We want to find the share of Mg replaced by Cd at which the lattice parameter a of Mg3As2 (Pn-3m) reaches 6.4605 Å, within 0.0100 Å. To answer this, we run calculations with rev-vdW-DF2 in CP2K. Only the settings 0, 50, 83.3 and 100 % are open to us for calculations.

At 83.3 %, our first run yields 6.4308 Å. Because the result is too low and one run gives no direction, we add a run at 50 %, which yields 6.3595 Å. A straight line through the last two runs reaches the target at about 97 %. The nearest available setting is 100 %, which gives 6.4608 Å. This lies within the tolerance of the target, so the search ends after three runs.